Among 13 films with (100) faces, a crystal with an ionisation energy of 6.51 eV within 0.20 eV is sought. The ionisation energy is calculated for one candidate at a time, with HSE06@PBE in GPAW 26.7.0. All structures had previously been relaxed using PBE. For each candidate, the band gap has been obtained in earlier calculations. The values are as follows.

| candidate | crystal structure | film | band gap (eV) |
|---|---|---|---|
| Al5P4N(100) | Imm2 | 5.6 Å | 1.17 |
| Rb2S3(100) | Cmc2_1 | 7.6 Å | 2.69 |
| Mg3ZnO4(100) | I4/mmm | 4.3 Å | 3.90 |
| MgSiO3(100) | C2/m | 18.8 Å | 6.25 |
| MgZnF4(100) | Cmmm | 6.7 Å | 6.65 |
| AlIn2AsP2(100) | Imm2 | 4.2 Å | 2.59 |
| In2Se3(100) | Imm2 | 4.2 Å | 2.65 |
| CsClO3(100) | Pmn2_1 | 6.6 Å | 6.55 |
| KAlF4(100) | I-4m2 | 11.0 Å | 8.35 |
| LaClO(100) | P4/nmm | 10.3 Å | 6.08 |
| Na3HF2(100) | C2/m | 5.0 Å | 4.14 |
| GaInN2(100) | Pmn2_1 | 5.1 Å | 1.49 |
| GeSnO4(100) | Cmmm | 9.8 Å | 1.95 |

The choice is guided by earlier results for films with (100) faces, in which a larger band gap mostly came with a higher ionisation energy.

The first candidate is KAlF4(100), with a calculated ionisation energy of 10.68 eV.

A smaller band gap is sought because the last value is too high. The candidate Mg3ZnO4(100) (3.90 eV) is taken and gives 6.30 eV.

A straight line through the last two results puts the target at a band gap of about 4.11 eV. Of the remaining candidates, Na3HF2(100) comes nearest (4.14 eV) and gives 5.07 eV.

Contrary to the rule of thumb, the value for Na3HF2(100) lies further from the target. The band gap is therefore not the only factor, and the search goes on. With the result too low, MgSiO3(100) is calculated next, as its band gap of 6.25 eV is larger. The value obtained is 9.10 eV.

As the last value lies above the target, LaClO(100), with a smaller band gap of 6.08 eV, follows. It yields 6.71 eV.

The search is concluded after five runs. The candidate LaClO(100) gives 6.71 eV, which meets the target of 6.51 eV.